## Pressure as a control on the band gap of LiCl (rock salt)

The task was to find the pressure that brought the band gap of LiCl (rock salt) to 6.92 eV, within 0.02 eV. Calculations were done with PBE in FLEUR. The structures had been relaxed beforehand with r2SCAN. Runs were possible only at 0, 3, 6 and 12 GPa.

Starting at 0 GPa, we obtained 6.45 eV. With the first run at one end of the range and its value too low, the remaining settings all lay on one side. We ran 6 GPa next and obtained 6.87 eV. The direction was right but the step too small, so we tried 12 GPa. This gave 6.93 eV. The value was within the tolerance, which ended the search. An interpolation between the runs placed exactly 6.92 eV at about 11.00 GPa.

For reference, the table gives every run in the order it was made.

```
pressure (GPa),band gap (eV)
0,6.45
6,6.87
12,6.93
```